Adjusting thickness of a film with (110) faces to obtain a given density of states near the Fermi level for NiCu (P4/mmm)

At which thickness of a film with (110) faces does the density of states near the Fermi level of NiCu (P4/mmm) come to 1.69 states/eV per atom, within 0.01 states/eV per atom? I settle this with WC calculations in SIESTA. The set of settings I can compute is fixed to 3.5, 7, 10.5 and 14 Å, and no other setting can be checked.

My first calculation is at 10.5 Å, with a result of 1.66 states/eV per atom.

The result falls short of the target. To see which way to move, I make a second run at 7 Å, which gives 1.69 states/eV per atom.

This is within the tolerance, so I stop here.